The question for CdS (wurtzite) is at which pressure its minimum direct gap reaches 1.239 eV, within 0.010 eV. We answer it with PBEsol calculations in VASP. Only the settings 0, 2, 4 and 6 GPa are available for runs.

Our first calculation was done at 0 GPa. It gives 1.086 eV. The first run already used the setting at the end of the range, and its value came out too low. Only settings on one side remain, so the next run used 2 GPa, which gave 1.152 eV. The last two runs define a straight line that crosses the target at about 4.6 GPa. At 4 GPa, the closest setting we can use, the result is 1.208 eV. Taking a straight line through the last two runs, we expect the target near 5.1 GPa. The run at 6 GPa, the nearest setting available, gives 1.258 eV. We stopped here with no setting inside the tolerance. The results for 4 GPa and 6 GPa, two neighbouring settings, lie on either side of 1.239 eV. The closest is 6 GPa with 1.258 eV, and a straight line between the two points reaches the target near 5.2 GPa.